Which of 12 crystals of space group P3m1 that contain nitrogen comes to a volume per atom of 6.7 Å³, within 0.4 Å³, was determined through successive PBE calculations in VASP 6.6.1, one candidate per run. The following table lists the candidates with their previously known mean atomic masses.

| candidate | mean atomic mass (u) |
|---|---|
| Al2GaSbN4 | 38 |
| AlW2N3 | 73 |
| Al8Sb3P2N3 | 43 |
| NbVN | 53 |
| TiVMoN3 | 39 |
| Zr2Nb4C3N3 | 53 |
| HfTiMoN3 | 61 |
| Al2GaN3 | 28 |
| In2SbN | 91 |
| Al3B2AsN6 | 22 |
| AlB5N6 | 14 |
| Al4B4As3N5 | 28 |

In earlier results for crystals of space group P3m1 that contain nitrogen, the mean atomic mass and the volume per atom mostly rise together, and this relation guided which candidate came next.

1. The initial candidate, Al3B2AsN6, has a calculated volume per atom of 9.6 Å³.
2. Too high a value calls for a lower mean atomic mass, so AlB5N6, with 14 u, follows and gives 6.7 Å³.

Its result meets the target of 6.7 Å³ within the tolerance, which identifies it as the crystal sought.